Biaxial strain in the (001) plane as a control parameter for the mean nearest-neighbour distance of GaInP2 (Cm)

The aim here is to find the biaxial strain in the (001) plane at which the mean nearest-neighbour distance of GaInP2 (Cm) equals 2.4393 Å to within 0.0009 Å. The calculations use PET-OMat-S as implemented in UPET 0.3.1. Calculations are available only at -1, -0.5, 0, +0.5 and +1 %.

Beginning at 0 %, the calculation returns 2.4294 Å. So far the value is too low. It is known that stretching a crystal usually moves its atoms apart. The next run accordingly used +0.5 % and obtained 2.4343 Å. A straight line through the previous two results crosses the target at about +1.01 %. Taking the nearest available setting, +1 %, yields 2.4388 Å. The result is close enough to 2.4393 Å to lie within the tolerance, so the search stops here.